Using r2SCAN+SOC in VASP, we look for a crystal with a density of states near the Fermi level of 0.32 states/eV per atom, within 0.03 states/eV per atom, among 12 crystals that contain vanadium. The candidates are calculated one by one. For the geometry, we used structures that had already been relaxed with r2SCAN. Before starting, here is the mean atomic mass of every candidate:

```
candidate                 mean atomic mass (u)
VRu3 (Cu3Au type)                           89
V2FeMo (Heusler)                            63
MgVN2 (P3m1)                                26
VO (P-62m)                                  33
VO2 (rutile)                                28
VCo3 (Cu3Au type)                           57
VO2 (P4_2/mnm)                              28
VIr (P4/mmm)                               122
V3Mo5 (Im-3m)                               79
MgVN2 (P6_3/mmc)                            26
VMn3 (Cu3Au type)                           54
SrVO3 (cubic perovskite)                    37
```

For crystals that contain vanadium, a higher mean atomic mass mostly goes with a higher density of states near the Fermi level, according to earlier results. This helps us decide which candidate to try. For VRu3, our first candidate, the calculation gives 1.12 states/eV per atom. The value is too high, so we choose MgVN2 (P3m1), which has a lower mean atomic mass of 26 u. The calculation gives 0.34 states/eV per atom. This is within the tolerance, so this crystal is the one we were looking for.